Here we're looking for the biaxial strain in the (001) plane that gives Li2Se (antifluorite) a band gap of 2.81 eV, within 0.01 eV. The calculations are done with PBEsol in Quantum ESPRESSO 7.5. The runs are limited to 0, +0.5, +1 and +1.5 %, with nothing in between.

Starting at +0.5 %, we get 2.78 eV. We're under the target. To see which way things go, we try 0 %, and that gives 2.81 eV. That lands inside the tolerance around the target of 2.81 eV, so we stop.